# Tuning the volume per atom of ZnTe (P6_422) through the biaxial strain in the (0001) plane

To find the biaxial strain in the (0001) plane at which ZnTe (P6_422) attains a volume per atom of 25.47 Å³, within 0.03 Å³, we performed a series of PBEsol calculations with Quantum ESPRESSO. Since runs are possible only at 0, +0.75, +1.5 and +2.25 %, the answer is restricted to these values.

Starting at 0 %, we obtain 25.07 Å³. It is known that stretching a crystal usually gives it more volume. As the current result was too low, this pointed to +0.75 % as the next setting, and the run there gave 25.27 Å³.

A straight line through the last two results reaches the target at about +1.50 %. The nearest available setting is +1.5 %, which gives 25.47 Å³. The result is thus within the tolerance, and the search concluded after three runs in total.